Which of the crystals that contain barium has the wanted elastic constant C12?

Which crystal has an elastic constant C12 of 64 GPa, within 4 GPa? There are 12 crystals that contain barium to choose from. We calculate the elastic constant C12 for one at a time, with MACE-MPA-0 in MACE 0.3.16.

Each candidate's mean nearest-neighbour distance is known from earlier calculations and is shown in the table.

| candidate | structure | mean nearest-neighbour distance (Å) |
|---|---|---|
| BaAu4P2 | R-3m | 2.729 |
| Ba2VSbO6 | P4/mmm | 2.187 |
| Ba2TaAlO6 | Fm-3m | 2.169 |
| Ba3ZrRu2O9 | P4/mmm | 2.207 |
| Ba3ZrSn2O9 | P4/mmm | 2.269 |
| BaSrCa2Sb2O | I4mm | 2.839 |
| BaSrZrTiO6 | F-43m | 2.185 |
| Ba2TiMnO6 | P4/mmm | 2.165 |
| KBaZrNbO6 | F-43m | 2.224 |
| BaSrHfVO6 | F-43m | 2.169 |
| Ba3Ta2SnO9 | P-3m1 | 2.203 |
| Ba3PbO | Pm-3m | 2.996 |

What do earlier results tell us? For crystals that contain barium, the elastic constant C12 is mostly lower when the mean nearest-neighbour distance is larger. We pick candidates with this in mind. We start with KBaZrNbO6. The result is 82 GPa. We are too high. A crystal with a larger mean nearest-neighbour distance should help. Ba3ZrSn2O9 has 2.269 Å and gives 76 GPa. Too high. We move to a larger mean nearest-neighbour distance and choose BaAu4P2 (2.729 Å). This gives 68 GPa. This is the crystal sought. We found it after three runs.